Search over strain along [110] under uniaxial stress for a prescribed volume per atom in GaAs (zinc blende)

The aim is to find the strain along [110] under uniaxial stress at which the volume per atom of GaAs (zinc blende) equals 25.42 Å³ to within 0.02 Å³. Calculations were performed with RPBE in SIESTA. Within this data set, the setting takes the values 0, +1, +2 and +3 % only.

The initial calculation at 0 % yields 25.15 Å³. The result is too low. The side of the next step is fixed by the fact that stretching a crystal usually gives it more volume, and the run at +1 % gave 25.29 Å³.

The last two results, connected by a straight line, meet the target at about +1.9 %. At +2 %, the closest available setting, the result is 25.43 Å³. The result agrees with the target of 25.42 Å³ within the tolerance, so no further runs were made.